The question was which of 11 lanthanum-doped crystals had a change in volume per atom of 1.83 %, within 0.30 %. We calculated the change in volume per atom one candidate at a time, with PBEsol in VASP. The table below gave the distance to the site's neighbours for every candidate, taken from earlier calculations.

| candidate | crystal structure | defect | mean distance to neighbours (Å) |
|---|---|---|---|
| SrAl4 | I4/mmm | La-doped, cell of 25 atoms | 3.449 |
| SrPtSi | P2_13 | La-doped, cell of 24 atoms | 3.612 |
| MgZn2O3 | I-4m2 | La-doped, cell of 30 atoms | 2.263 |
| ZrO2 | P4_2/nmc | La-doped, cell of 24 atoms | 2.380 |
| Y2PN | R-3m | La-doped, cell of 28 atoms | 2.706 |
| Y4As2S3 | P-6m2 | La-doped, cell of 27 atoms | 2.735 |
| Ba3Si4 | P4_2/mnm | La-doped, cell of 28 atoms | 3.209 |
| Ba2H3NO6 | P-62m | La-doped, cell of 24 atoms | 2.708 |
| BaTiO3 | Amm2 | La-doped, cell of 30 atoms | 2.736 |
| Na2CaOF2 | P4/mmm | La-doped, +1% biaxial strain in the (001) plane, cell of 24 atoms | 2.355 |
| BaMg2 | P6_3/mmc | La-doped, cell of 36 atoms | 3.774 |

The choice was guided by earlier results for lanthanum-doped crystals, where those with a larger distance to the site's neighbours mostly had a smaller change in volume per atom. Our first calculation was for La-doped BaMg2 and gave a change in volume per atom of −1.50 %. The value was too low. Next came La-doped Ba3Si4, a crystal with a smaller distance to the site's neighbours (3.209 Å), and it gave −2.60 %. The result for La-doped Ba3Si4 moved away from the target, against the rule of thumb, so distance to the site's neighbours was not all that mattered. We went on with the search. With the result below the target, we chose La-doped ZrO2, which had a smaller distance to the site's neighbours at 2.380 Å, and got 4.76 %. From the last two results, a straight line gave about 2.710 Å as the distance to the site's neighbours to aim for. Among the remaining crystals La-doped Ba2H3NO6 was closest, at 2.708 Å, and it gave −6.75 %. To bring the value up, the next pick had a smaller distance to the site's neighbours. It was La-doped Y2PN, whose distance to the site's neighbours was 2.706 Å, and the result was 1.71 %. So this was the crystal we had been looking for.